### Setting the mean nearest-neighbour distance of FeCo (Imma) through the thickness of a film with (001) faces

At which thickness of a film with (001) faces does the mean nearest-neighbour distance of FeCo (Imma) reach 2.3983 Å, within 0.0020 Å? Answered by PBEsol calculations in the unnamed plane-wave code. Settings other than 4, 7.9, 11.9 and 15.9 Å cannot be run.

First run at 11.9 Å: 2.3909 Å. Too low. A second run at 4 Å shows which way to go. It gives 2.3383 Å. The last step moved away from the target, so 15.9 Å, on the other side, is tried. It gives 2.3970 Å. The target of 2.3983 Å is met within tolerance, so the search stops here.